The question was at which biaxial strain in the (0001) plane the band gap of Cs6Cl4O (R-3c) reached 1.98 eV, within 0.01 eV. We answered it with PBE calculations in Quantum ESPRESSO 7.5. The available settings were -2, -1, 0, +1 and +2 %. No others could be used.

A first run at 0 % came out at 2.06 eV.

That was too high. One run did not show which way to go, so we tried -1 %. It gave 2.09 eV.

Fitting a straight line to the last two points gave about +2.7 %. At +2 %, the nearest available setting, the value was 1.98 eV.

The target was 1.98 eV, and this result fell within the tolerance. The search ended.